### Search over pressure for the target density of MgZn2Cd2S5 (R3m)

The task is to determine the pressure that brings the density of MgZn2Cd2S5 (R3m) to 3.881 g/cm³ within 0.020 g/cm³. All runs use PBE in the unnamed code. The accessible settings are limited to 0, 2, 4 and 6 GPa.

Starting at 6 GPa, the calculation gives 4.243 g/cm³.

The current value is too high. Since pressure raises the density, the next run uses 2 GPa. It gives 4.021 g/cm³.

By a linear estimate, the target lies at about -0.5 GPa. Running at the nearest available setting, 0 GPa, gives 3.894 g/cm³.

The target of 3.881 g/cm³ is met within tolerance, and the search stops here.

The runs are summarized below in the sequence in which they were carried out.

```json
[
  {"pressure (GPa)": 6, "density (g/cm³)": 4.243},
  {"pressure (GPa)": 2, "density (g/cm³)": 4.021},
  {"pressure (GPa)": 0, "density (g/cm³)": 3.894}
]
```